## A search among crystals that contain phosphorus for a wanted maximum zone-centre phonon frequency without LO shift

We seek, among 11 crystals that contain phosphorus, a crystal with a maximum zone-centre phonon frequency without LO shift of 704 cm⁻¹. A deviation of 20 cm⁻¹ is accepted. Each candidate is calculated separately with rev-vdW-DF2, using Quantum ESPRESSO 7.5. The volume per atom of each candidate is known from earlier calculations. The values are listed below.

```
candidate  structure  volume per atom (Å³)
P2Te2Se         R-3m                  24.4
P2O3           Fd-3m                  16.8
GaP             Fmm2                  23.9
AlSnPS          P3m1                  24.4
BP             P-6m2                  16.1
B2PN            Amm2                  12.3
LiPO2           P4mm                  11.2
BP              Fmm2                  16.5
PCl3            P6_3                  28.7
AlSiPS          P3m1                  21.3
GaP         P6_3/mmc                  24.3
```

For crystals that contain phosphorus, earlier results indicate that the volume per atom and the maximum zone-centre phonon frequency without LO shift tend to move in opposite directions. This informs which candidate to try.

1. A first calculation, for AlSnPS, gives a maximum zone-centre phonon frequency without LO shift of 377 cm⁻¹.
2. The result lies below the target. We therefore turn to a crystal with a smaller volume per atom: BP (Fmm2), at 16.5 Å³. Its value is 957 cm⁻¹.
3. A straight line through the last two results puts the target at a volume per atom of about 19.9 Å³. Of the remaining candidates, AlSiPS comes nearest, at 21.3 Å³. It gives 516 cm⁻¹.
4. The value is too low. A smaller volume per atom is called for, so P2O3 comes next (16.8 Å³). The result is 869 cm⁻¹.

This search closes without a result after four runs. Its guiding rule and the values found so far point to a volume per atom above 16.8 Å³ and below 21.3 Å³. No candidate left untried lies in that window. The best approach was 869 cm⁻¹, for P2O3.